# Screening films with (001) faces for a crystal with a given electron affinity

The aim is to find which of 10 films with (001) faces has an electron affinity of 3.3 eV within 0.1 eV. Calculations with PBE in GPAW treat the candidates one after the other. The crystal structures come from a prior relaxation with r2SCAN.

For each candidate, the band gap is known from earlier calculations, as the following table shows.

| candidate | crystal structure | film | band gap (eV) |
|---|---|---|---|
| AuTeI(001) | P2_1/c | 7.1 Å | 1.24 |
| MgF2(001) | Pa-3 | 7.4 Å | 5.64 |
| Ag4WO4(001) | I4/mmm | 9.7 Å | 1.41 |
| InAs(001) | Pa-3 | 11.1 Å | 0.38 |
| YVO4(001) | I4_1/a | 11.1 Å | 2.62 |
| MgSe(001) | rock salt | 5.4 Å | 2.38 |
| ZrGeO4(001) | I4_1/a | 10.5 Å | 3.88 |
| SnSe(001) | rock salt | 15.0 Å | 0.15 |
| NaH(001) | rock salt | 16.8 Å | 3.36 |
| CsI3(001) | Pnma | 5.0 Å | 2.11 |

The choice of candidates follows a trend seen in earlier results for films with (001) faces. In these, a larger band gap usually comes with a smaller electron affinity.

The search begins with AuTeI(001), which yields 4.4 eV. To bring the value down, we move to MgSe(001), which has a larger band gap (2.38 eV). Its result is 3.3 eV. The crystal thus meets the target of 3.3 eV, and no further candidate is needed.